Runs with PBEsol in VASP are to find the biaxial strain in the (0001) plane at which the band gap of MgZnSe2 (P3m1) is 1.423 eV, within 0.009 eV. Only -1.6, -0.8, 0, +0.8 and +1.6 % are available as settings.

Run 1, at +0.8 %, gives 1.535 eV.

The result is too high. To find the direction, a run at +1.6 % follows: 1.429 eV. That meets the target of 1.423 eV within tolerance after two runs. Search complete.